### Search over number of layers for a chosen minimum direct gap of WS2 (P6_3/mmc)

A minimum direct gap of 2.388 eV, within 0.003 eV, is targeted for WS2 (P6_3/mmc) by varying the number of layers. All runs were made in GPAW with HSE06@PBE. Prior to these calculations, the geometries were relaxed using another method, PBE+D3(BJ). It should be kept in mind that calculations are possible at 1, 2, 3 and 4 layers and at no other settings.

Starting at 2 layers, the result is 2.418 eV. Too high a value is obtained. To find the direction, a further run was made at 4 layers, with a result of 2.381 eV. The target is bracketed by 2 layers and 4 layers. At 3 layers, which lies between them, 2.389 eV is obtained. This falls within the tolerance, so the search is complete after three runs.